# The degree of spin polarisation near the Fermi level across crystals of space group P-6m2: finding a match to a target

The task is to find, among 8 crystals of space group P-6m2, a crystal whose degree of spin polarisation near the Fermi level is 27.0 % to within 1.0 %. Candidates are computed one by one with PW91 in VASP 6.6.1. The geometries used here come from an earlier relaxation with PBE.

For each candidate the mean atomic mass is known in advance, as shown in the following table.

| candidate | mean atomic mass (u) |
|---|---|
| Fe2SbP | 66 |
| Sc2MnSiN4 | 29 |
| Sc2Ni2Br3N3 | 49 |
| Fe2BiP | 88 |
| Sc2CoSiN4 | 29 |
| Fe2GeP | 54 |
| Ca3VAs2C | 48 |
| Sc2CrSiN4 | 28 |

For crystals of space group P-6m2, previous results suggest that the degree of spin polarisation near the Fermi level is mostly higher where the mean atomic mass is higher. The choice is guided by this.

We calculate Sc2CoSiN4 first and obtain 15.2 %. Since this falls short, we choose a candidate with a higher mean atomic mass, namely Ca3VAs2C (48 u). Its result is 22.1 %. Fitting a straight line to the last two results gives a mean atomic mass of about 61 u for the target. The best match left is Fe2SbP, with 66 u, and it gives 25.2 %. That is too low, so next we take a crystal with a higher mean atomic mass: Fe2BiP, whose mean atomic mass is 88 u. It gives 66.8 %. It is worth recording where this search finishes. The bounds on the mean atomic mass are 66 u and 88 u, fixed by the results so far and by the guiding rule, and no untried crystal falls between them. The best we managed was 25.2 %, for Fe2SbP, after four runs in total.